# Finding the right biaxial strain in the (0001) plane for a chosen density in Ti2AlW2C3 (P3m1)

We want the biaxial strain in the (0001) plane at which Ti2AlW2C3 (P3m1) has a density of 8.985 g/cm³, to within 0.009 g/cm³, and we find it with r2SCAN calculations in VASP 6.6.1. The choice is limited to the settings that can actually be calculated, namely 0, +0.5, +1 and +1.5 %.

To begin with, a run at 0 % gives 9.165 g/cm³. The value so far is too high. Since stretching a crystal usually lowers its density, the next setting to try is +1 %, which gives 9.045 g/cm³. A straight line through the last two runs reaches the target at about +1.50 %. The nearest available setting is +1.5 %, which gives 8.986 g/cm³. With this result inside the tolerance, the search is complete after three runs.